The task is to find, among 16 crystals that contain molybdenum, a crystal whose formation energy is -0.2342 eV/atom, within 0.0300 eV/atom. Each candidate is calculated in turn with rVV10 as implemented in the unnamed code.

The table below lists the mean nearest-neighbour distance of the candidates, as obtained in earlier calculations.

```
candidate     structure  mean nearest-neighbour distance (Å)
MoSnSe3S           P3m1                                 2.65
WMo3Se4S4            Cm                                 2.48
Nb2WMoSe4S4          Pm                                 2.50
WMoTe2Se2         P-6m2                                 2.67
ReMo3Se2S6           Cm                                 2.45
ReMo3TeS7          P3m1                                 2.46
WMo3Te6Se2         Imm2                                 2.70
WMo3Te4Se4         P3m1                                 2.66
WMo3O12              Pm                                 1.78
MoTeSe           P6_3mc                                 2.64
MoSnS4            P-6m2                                 2.54
WMo2Te2Se2S2       P3m1                                 2.59
MoSnSe4           P-6m2                                 2.69
W2MoS6             P3m1                                 2.44
MoBrN             P-6m2                                 2.39
Mo4Te3Se4S           Pm                                 2.58
```

Among crystals that contain molybdenum, a larger mean nearest-neighbour distance has mostly gone together with a higher formation energy in earlier results, and the choice of candidates is guided by this.

The search begins with WMoTe2Se2. Its formation energy is -0.2887 eV/atom.

Because this is too low, the search moves to MoSnSe4, a crystal with a larger mean nearest-neighbour distance of 2.69 Å. Its result is -0.2249 eV/atom.

With this result, the crystal sought has been found, after two runs in total.